Which of 11 crystals of space group P4mm that contain oxygen has a minimum direct gap of 2.301 eV, within 0.080 eV? The minimum direct gap is calculated for one candidate at a time with PBEsol in GPAW 26.7.0.

Earlier calculations provide the formation energy for every candidate. These values are collected below.

```
candidate     formation energy (eV/atom)
HfTiRu2O8                          −2.01
Ta3SbO10                           −2.30
ZrTi2Pb3O9                         −2.41
LaLuCu2Te2O2                       −1.83
Mg2ZnGeO4                          −1.87
NaPb2BiO6                          −1.03
CaZrTiPbO6                         −2.84
Na2TaNbO6                          −2.61
SrZrTiPbO6                         −2.87
W3MoO12                            −2.13
CaHf2PbO6                          −2.92
```

Earlier results for crystals of space group P4mm that contain oxygen show a tendency for the minimum direct gap to be smaller when the formation energy is higher. This is used to guide the selection.

The search begins with NaPb2BiO6. Its minimum direct gap is 0.779 eV.

This is too low, so a crystal with a lower formation energy comes next: HfTiRu2O8, whose formation energy is −2.01 eV/atom. It gives 0.849 eV.

Since the result is too low, the next candidate should have a lower formation energy. We choose SrZrTiPbO6, with −2.87 eV/atom, and obtain 2.280 eV.

The search thus ends with this crystal, which meets the target within the tolerance.